Aim: find the biaxial strain in the (010) plane at which Ti3NbCo12 (Cmmm) has a mean nearest-neighbour distance of 2.4762 Å, within 0.0020 Å, using PBEsol in VASP. We can run at -2.25, -1.5, -0.75 and 0 % only.

Starting at 0 % gives 2.4835 Å. Because stretching a crystal usually moves its atoms apart, a value that is too high points to -1.5 % as the next setting. It gives 2.4542 Å. The results at -1.5 % and 0 % bracket the target. The next run, at -0.75 %, gives 2.4713 Å. No setting meets the target 2.4762 Å. The neighbouring settings -0.75 % and 0 % bracket it without either result falling within tolerance, and -0.75 % comes closest with 2.4713 Å. Linear interpolation between them puts the target near -0.45 %.

The table lists every run from this page in the order it was made.

| strain (%) | mean nearest-neighbour distance (Å) |
|---|---|
| 0 | 2.4835 |
| -1.5 | 2.4542 |
| -0.75 | 2.4713 |